### A search among sheets that contain selenium for a chosen electron affinity

The search covered 9 sheets that contain selenium, and the aim was an electron affinity of 3.458 eV, within 0.040 eV. The electron affinity was obtained for each candidate in turn with optB88-vdW in SIESTA 5.4.2. All structures used here had first been relaxed with r2SCAN+D3(BJ).

The table below lists the band gap of the candidates, taken from earlier calculations.

```
candidate	form	band gap (eV)
MoSe2	single layer	1.48
HfSeS	3 layers	0.82
Nb2SeS3Br4	3 layers	1.25
Bi2Se3	2 layers	1.03
WMoSe3S	2 layers	1.26
AlSe	2 layers	1.64
ZrHf3Se8	single layer	0.69
BiSbTe2Se	2 layers	0.56
Mo2SeS3	2 layers	1.02
```

Earlier results for sheets that contain selenium had shown that those with a larger band gap mostly had a smaller electron affinity, and this guided the choice.

1. The search began with HfSeS, which gave 5.295 eV.
2. This was too high, so a crystal with a larger band gap was taken next: AlSe, whose band gap was 1.64 eV. It gave 3.481 eV.

It was thus the crystal that had been looked for, with a result matching the target of 3.458 eV.